A crystal with a linear thermal expansion coefficient at 300 K of 13.0 ×10⁻⁶/K, within a tolerance of 0.4 ×10⁻⁶/K, is sought among 11 crystals that contain antimony. Calculations are performed one crystal at a time, with PBEsol in VASP 6.6.1. The table below lists the formation energy of the candidates, as determined in earlier calculations.

```
candidate       structure  formation energy (eV/atom)
GaAlSb2             I-42d                       −0.11
NaLi5Sb2             P3m1                       −0.59
NbSb2                C2/m                       −0.33
MgNiSb       half-Heusler                       −0.43
Ga3Sb2As            I-4m2                       −0.16
Ca2Mg3CdSb4            Cm                       −0.66
AlB2SbP2             P3m1                        0.02
Al4Sb3P             P-43m                       −0.18
Sr3SbN              Pm-3m                       −1.00
InSb             wurtzite                       −0.07
GaB2SbAs2           I-4m2                        0.15
```

For crystals that contain antimony, earlier results indicate that the linear thermal expansion coefficient at 300 K is mostly smaller where the formation energy is higher. The candidates are chosen on this basis.

1. Starting with GaAlSb2, a value of 4.6 ×10⁻⁶/K was obtained.
2. Being below the target, the result points to a lower formation energy. For NaLi5Sb2 (formation energy −0.59 eV/atom), the calculation gave 24.3 ×10⁻⁶/K.
3. A linear estimate from the last two points places the target near a formation energy of −0.31 eV/atom. The closest remaining candidate is NbSb2, at −0.33 eV/atom, which yielded 7.7 ×10⁻⁶/K.
4. Joining the last two results by a straight line, the target corresponds to a formation energy of approximately −0.41 eV/atom. The calculation for MgNiSb, the nearest remaining candidate at −0.43 eV/atom, gave 13.2 ×10⁻⁶/K.

The value falls within the tolerance, so the search was stopped at this crystal.